# Solution: a crystal among crystals of space group P3m1 that contain germanium with a set volume per atom

Among 11 crystals of space group P3m1 that contain germanium, we look for one with a volume per atom within 0.800 Å³ of 14.812 Å³. Calculations with PW91 in SIESTA are run for one candidate at a time. We already know the mean atomic mass of each candidate. The values are these:

| candidate | mean atomic mass (u) |
|---|---|
| Si2Ge | 42.9 |
| Li18Si3Ge5 | 22.0 |
| CaGaGeH | 45.9 |
| SiGe2Pb3 | 132.5 |
| MgGeN2 | 31.2 |
| Ge5C7 | 37.3 |
| Li18Si5Ge3 | 18.6 |
| Li18Si7Ge | 15.2 |
| Si7Ge5 | 46.6 |
| Ge5Sn7 | 99.5 |
| Si2Ge5Sn | 67.3 |

Earlier results for crystals of space group P3m1 that contain germanium show that those with a higher mean atomic mass mostly have a larger volume per atom. This guides the choice. First, Si2Ge is calculated. The result is 21.885 Å³. This is too high, so the next candidate should have a lower mean atomic mass: Li18Si7Ge, with 15.2 u. It gives 15.317 Å³. The search is therefore complete after two runs, and this crystal is the answer.